This search looks for the biaxial strain in the (001) plane that gives Sr2TiRuO6 (I4/m) a mean nearest-neighbour distance of 2.115 Å, allowing 0.001 Å. All runs are done in VASP 6.6.1 with PBE. The settings at which a run can be performed are -0.5, 0, +0.5 and +1 %, and no intermediate values are available.

The search starts at +1 %, which gives 2.119 Å.

The current value is too high. Since stretching a crystal usually moves its atoms apart, the next run moves to +0.5 %, which gives 2.115 Å. The result matches 2.115 Å within the tolerance. The search ends here.